Target: a mean nearest-neighbour distance of 1.9793 Å for Y2O3 (R-3c), within 0.0060 Å, reached by adjusting the share of Y replaced by Ga. Method: PBE, in CP2K. We can perform runs at 0, 25, 50, 75 and 100 %, but at no other settings.

At 75 %, the starting point, the calculation gives 1.9920 Å.

A second run at 25 % is needed, as the value is too high and one point alone cannot show which way to go. It yields 2.1191 Å.

The last step went the wrong way, so the next run is at 100 %, on the other side. It gives 1.9609 Å.

Settings 75 % and 100 % are adjacent, and their results enclose the target of 1.9793 Å. Both miss it by more than the tolerance. The best available choice is 75 %, which gives 1.9920 Å. A straight line between the two points crosses the target near 85 %.